# Candidate crystals that contain germanium for a prescribed band gap

The search covers 10 crystals that contain germanium. The target is a band gap of 2.5 eV with a tolerance of 0.2 eV, and each candidate is calculated singly with mBJ in VASP 6.6.1. All calculations start from structures that had been relaxed with PBE. The table below lists the candidates together with their mean atomic mass, which is already known.

```
candidate	mean atomic mass (u)
GeS (rock salt)	52.34
SiGeO4 (P2_1/c)	27.45
Si3Ge3N8 (P-6)	29.59
Sc2SiGeO7 (Cm)	27.51
Ru2SiGe (P2_1)	75.71
Hf2Si3GeN8 (Pm)	44.71
ZrSi4GeN8 (Pm)	27.73
TiBe2GeO6 (R3)	23.45
NaLiGe2 (C2/c)	43.80
ZnCu2GeSe4 (I-42m)	72.62
```

In crystals that contain germanium, the band gap and the mean atomic mass have mostly varied in opposite directions in earlier results. The search relies on this tendency when choosing candidates.

1. The first candidate is Ru2SiGe. Its band gap comes out as 0.2 eV.
2. The value falls short of the target, so the search moves to a lower mean atomic mass. The next candidate, Hf2Si3GeN8, has 44.71 u. It yields 3.2 eV.
3. A linear estimate from the last two results places the target near a mean atomic mass of 51.94 u. The closest remaining candidate is GeS, at 52.34 u. Its result is 0.3 eV.

The search ends without a match. The results so far and the rule that guided the search put the mean atomic mass of the wanted crystal between 44.71 u and 52.34 u. None of the untried candidates falls in that range. The closest result was that of Hf2Si3GeN8, at 3.2 eV.